Finding the biaxial strain in the (10-10) plane that gives WMoB4 (R-3m) the wanted mean nearest-neighbour distance

Target for WMoB4 (R-3m): a mean nearest-neighbour distance of 1.914 Å, within 0.001 Å. I change the biaxial strain in the (10-10) plane and calculate each setting with PBEsol in Quantum ESPRESSO. I can only run the calculations at -1.5, -0.75, 0, +0.75 and +1.5 %.

Starting at -0.75 %, I get 1.922 Å.

Result is too high. From physics, stretching a crystal usually moves its atoms apart. Next I ran -1.5 %, and it gave 1.914 Å.

Good enough: the result is within tolerance, and I made two runs in total.